For Ba2Bi2O5 (P2_1/c), the biaxial strain in the (001) plane is sought at which the density comes to 7.776 g/cm³, with a tolerance of 0.020 g/cm³. Each run is an r2SCAN calculation in VASP 6.6.1. Calculations are available only at -2.4, -1.2, 0, +1.2 and +2.4 %.

The first run, at 0 %, gives 7.569 g/cm³. So far the value is too low. It is known that stretching a crystal usually lowers its density. The next run accordingly used −1.2 % and obtained 7.665 g/cm³. From a linear estimate through the last two points, the target lies at about −2.6 %. The next run therefore uses −2.4 % and gives 7.763 g/cm³. The result is close enough to 7.776 g/cm³ to lie within the tolerance, so the search stops here.